In this exercise we look for the strain along [100] under uniaxial stress at which BaZnF4 (Cmc2_1) has a maximum zone-centre phonon frequency without LO shift of 488.14 cm⁻¹, within 0.40 cm⁻¹. The calculations are done with r2SCAN in the unnamed plane-wave code. The setting cannot be varied freely here, because results can be obtained at -0.5, 0, +0.5 and +1 % and at no other values.

The first run, at 0 %, gives 485.17 cm⁻¹. This is too low, and a single run does not tell us which way to go, so we make a second run at −0.5 %. It gives 482.50 cm⁻¹. From a linear estimate through the last two runs, the target should lie near +0.56 %. The closest setting on offer is +0.5 %, which gives 488.04 cm⁻¹. The result is within the tolerance of the target, so we stop here, having made three runs.